Goal: find the biaxial strain in the (0001) plane at which ZrSe2 (CdI2 type) has an in-plane stress of 1.7 GPa (±0.2 GPa). All runs used LDA in SIESTA 5.4.2. Runs are only available at -1.5, -0.75, +0.75 and +1.5 %.

At +1.5 % the result is 2.1 GPa. Since more stretching needs more tensile stress and the value so far is too high, −0.75 % is the next setting to try. It gives −1.0 GPa. Since the target falls between −0.75 % and +1.5 %, I tried +0.75 % in between and got 1.1 GPa. No setting reaches 1.7 GPa within the tolerance. +0.75 % and +1.5 % are neighbours and bracket it, but both miss. The closest is +1.5 % with 2.1 GPa, and a straight line between the two results crosses 1.7 GPa at about +1.20 %.

Full list of runs, in the order in which they were done:

| strain (%) | in-plane stress (GPa) |
|---|---|
| 1.5 | 2.1 |
| −0.75 | −1.0 |
| 0.75 | 1.1 |